Using VASP at the PBEsol level, we searched for the pressure giving Nb2Co7 (C2/m) a lattice parameter a of 4.458 Å, within 0.003 Å. The settings open to us are limited to 0, 5, 10 and 15 GPa.

Starting at 0 GPa, we obtain 4.505 Å.
Because pressure usually shortens the lattice parameters, a result that is too high calls for a move towards 5 GPa. That run gives 4.480 Å.
From the last two runs, a linear estimate gives roughly 9.4 GPa. The run at 10 GPa, the closest available, yields 4.458 Å.
This is close enough to 4.458 Å, and the search ends after three runs.